### Which pressure gives the target lattice parameter c for CoAg (R-3m)

Using LAMMPS with EAM, I looked for the pressure at which the lattice parameter c of CoAg (R-3m) came to 13.073 Å, allowing a deviation of 0.010 Å. The set of settings open to calculation was 0, 3, 6, 9 and 12 GPa, and nothing else.

Starting at 0 GPa, I got 13.294 Å. Since pressure usually shortens the lattice parameters and the current value was too high, the next run went to 6 GPa. That run gave 13.137 Å. The last two runs, joined by a straight line, pointed to about 8.4 GPa. The closest setting I could use was 9 GPa, and it gave 13.066 Å. That was within the tolerance of the target, so the search stopped there.